## The density of Os (hcp) as a function of biaxial strain in the (11-20) plane: work so far

For Os (hcp), the task is to tune the biaxial strain in the (11-20) plane until the density is 21.48 g/cm³, within 0.05 g/cm³. Each setting is calculated with PBE in the unnamed code. The available settings are 0, +1, +2 and +3 %, and any answer must come from this list.

At 0 %, the starting point, the result is 22.13 g/cm³. Our current value was too high. Physics helps here: stretching a crystal usually lowers its density. That fixes the side of the next setting, +1 %, and the run there gave 21.82 g/cm³. Taking a straight line through the last two runs, we expect the target near +2.1 %. The run at +2 %, the nearest setting available, gives 21.50 g/cm³. This lies close enough to the target value of 21.48 g/cm³, so no further runs are needed.